Among 15 crystals of three elements, a crystal with a band gap of 2.886 eV (tolerance 0.200 eV) was sought. Each candidate was calculated in turn with PBE0@PBE in GPAW. The crystal structures had been relaxed with PBEsol beforehand.

Known values of the mean atomic mass for the candidates are tabulated below.

| candidate | mean atomic mass (u) |
|---|---|
| Bi2SeO2 (I4/mmm) | 106 |
| Ga2SbP (P-4m2) | 73 |
| SrSnO3 (Pnma) | 51 |
| HfSn3S8 (R-3m) | 66 |
| Rb2PdC2 (P-3m1) | 60 |
| SiGe3O8 (C2/m) | 31 |
| SrMgO2 (Pnma) | 36 |
| Mg2PCl (P-6m2) | 29 |
| CaCO3 (R-3c) | 20 |
| Y2GaN3 (P3m1) | 48 |
| KTlO2 (R-3m) | 69 |
| HfSi2N4 (Pm) | 42 |
| ZrHf3O8 (P-4m2) | 63 |
| Na3NbO8 (I-42m) | 24 |
| GeSnS4 (I-4) | 53 |

The candidates were ordered using a trend found in earlier results for crystals of three elements: those with a higher mean atomic mass mostly had a smaller band gap.

The initial candidate, Bi2SeO2, yielded a band gap of 1.837 eV.

Too low. The next candidate, Ga2SbP, had a lower mean atomic mass (73 u) and gave 1.364 eV.

With Ga2SbP, the value moved away from the target even though the mean atomic mass suggested otherwise. The search continued with this in mind. To bring the value up, a lower mean atomic mass was needed. GeSnS4, at 53 u, was calculated and returned 3.740 eV.

A straight-line estimate through the two latest results pointed to a mean atomic mass near 60 u. Among the candidates left, Rb2PdC2 (60 u) was closest. Its result was 3.174 eV.

Drawing a straight line through the last two points gave a mean atomic mass of about 64 u. ZrHf3O8, with 63 u, was nearest among those left and yielded 7.023 eV.

The result for ZrHf3O8 moved away from the target, contrary to the rule of thumb, so the mean atomic mass was not all that counted. The search continued. Since the value exceeded the target, KTlO2 was chosen for its higher mean atomic mass of 69 u. The result was 2.767 eV.

This crystal fulfilled the target, 2.886 eV, and the search ended after six runs.